Calculations with PBEsol in the unnamed code, made for one candidate at a time, are to find which of 9 crystals of space group C2/m that contain rhodium has a net spin moment per atom of 0.64 μB, within 0.03 μB.

Previous calculations provide the volume per atom for all candidates.

| candidate | volume per atom (Å³) |
|---|---|
| Al2CoRh | 12.894 |
| CoRhIr2 | 13.136 |
| CoRh | 12.168 |
| CoAu2Rh | 14.718 |
| FeRh2S4 | 14.637 |
| CoNi2Rh | 11.361 |
| CoPt2Rh | 13.743 |
| MnRhSb6 | 24.542 |
| CoPd2Rh | 13.495 |

Since earlier results for crystals of space group C2/m that contain rhodium mostly pair a larger volume per atom with a smaller net spin moment per atom, the candidates are chosen accordingly.

First, MnRhSb6 is calculated. Its net spin moment per atom comes out as 0.25 μB. The value falls short of the target, so the search moves to a smaller volume per atom, taking CoAu2Rh (14.718 Å³). Its result is 0.62 μB. This crystal is therefore the one sought, and the search ends.